What biaxial strain in the (0001) plane puts the in-plane stress of Li4NCl (R-3m) at -1.100 GPa? Within 0.100 GPa is good enough. We try settings one by one with PET-OMat-S in UPET. Runs are possible at -1, -0.5, +0.5 and +1 %. That's the full list.

Start with -0.5 %. It comes out at -0.561 GPa.

Right now we are too high. Here is the physics: more stretching needs more tensile stress. That points to -1 %. The result is -1.157 GPa. This one is within the tolerance. So we are finished. It took two runs.